# Searching among crystals that contain lithium for a given longitudinal speed of sound

This section seeks, among 9 crystals that contain lithium, a crystal whose longitudinal speed of sound equals 8.344 km/s to within 0.200 km/s, with each candidate calculated in turn using PBEsol as implemented in the unnamed plane-wave code.

The mean nearest-neighbour distance of each candidate, known from earlier calculations, is listed in the following table.

```
candidate	mean nearest-neighbour distance (Å)
LiMg2InS4 (I-42m)	2.44
LiLaGe (P6_3mc)	2.80
LiYGe (P6_3mc)	2.69
LiPTeO6 (Imma)	1.80
Li2Ga2SeS3 (C2)	2.33
Li2CdSiTe4 (I-42m)	2.60
Li3CoNi5Ge3 (Imm2)	2.40
LiInTe2 (R-3m)	2.97
NaLiAl2O4 (C222_1)	1.85
```

Among crystals that contain lithium, a larger mean nearest-neighbour distance has mostly gone together with a lower longitudinal speed of sound in earlier results, which provides a guide for the search. The first candidate is LiYGe, and its longitudinal speed of sound is calculated to be 5.465 km/s. Since this is too low, a crystal with a smaller mean nearest-neighbour distance is taken next: NaLiAl2O4, with a mean nearest-neighbour distance of 1.85 Å, which gives 7.324 km/s. The result lies below the target, so the next candidate should have a smaller mean nearest-neighbour distance. This is LiPTeO6, whose mean nearest-neighbour distance is 1.80 Å, and it yields 8.426 km/s. With this result, the crystal in question is identified as the one that was sought, after three runs in total.